**The minimum direct gap of crystals of space group F-43m: a screening for a specified value**

The question is which of 11 crystals of space group F-43m has a minimum direct gap of 1.2 eV, within 0.1 eV. The minimum direct gap is calculated for one candidate at a time with r2SCAN in VASP. Structural relaxation had been performed separately, with PBEsol, before the values reported here were computed.

For all candidates, the mean atomic mass is available beforehand, as listed below.

```
candidate    mean atomic mass (u)
KCaNbPbO6                    47.5
MgSc4CdSe8                   67.7
SrSeO4                       38.4
Si5GeN8                      23.2
MgSc4ZnO8                    28.4
Be4TeO7                      23.0
CsRbInAgBr6                  92.0
ReTeS                       115.3
MgGa4CdO8                    38.8
KCaZrNbO6                    35.9
CaSO4                        22.7
```

For crystals of space group F-43m, the minimum direct gap is mostly smaller where the mean atomic mass is higher, according to earlier results. This relation informs the selection.

1. For MgGa4CdO8, the first candidate, the result is 2.9 eV.
2. Because the result lies above the target, the choice falls on a crystal with a higher mean atomic mass, namely MgSc4CdSe8 (67.7 u). The calculated value is 1.2 eV.

This crystal is therefore the one sought, and the search ends here.